## Which biaxial strain in the (001) plane gives Mo (bcc) the wanted mean nearest-neighbour distance

This entry tracks a search over biaxial strain in the (001) plane for Mo (bcc). The target is a mean nearest-neighbour distance of 2.753 Å within 0.002 Å, and each run uses spline MEAM in LAMMPS. Runs can be done at -1.6, -0.8, 0, +0.8 and +1.6 % only.

The search starts at 0 %, which gives 2.743 Å. Current result is too low, and stretching a crystal usually moves its atoms apart. That points to +1.6 %, which comes out at 2.763 Å.

The target should fall at about +0.80 %, going by a straight line through the last two runs. +0.8 % is the nearest available choice and gives 2.753 Å. This meets the tolerance. Search finished.